Finding the biaxial strain in the (0001) plane that gives GaBBi2 (P3m1) a chosen Fermi velocity

The aim is to find the biaxial strain in the (0001) plane that brings the Fermi velocity of GaBBi2 (P3m1) to 3.92 ×10⁵ m/s, to within 0.03 ×10⁵ m/s. Calculations use PBE in GPAW with local orbitals. We can run at -0.8, 0, +0.8 and +1.6 % only.

We start at 0 % and obtain 4.12 ×10⁵ m/s.

Too high so far. To find the right direction, a second run at -0.8 % is made, giving 4.39 ×10⁵ m/s.

Linearly, the last two runs point to about +0.59 %. Running at +0.8 %, the nearest available, yields 3.92 ×10⁵ m/s.

That is close enough to the target of 3.92 ×10⁵ m/s, and the search stops here.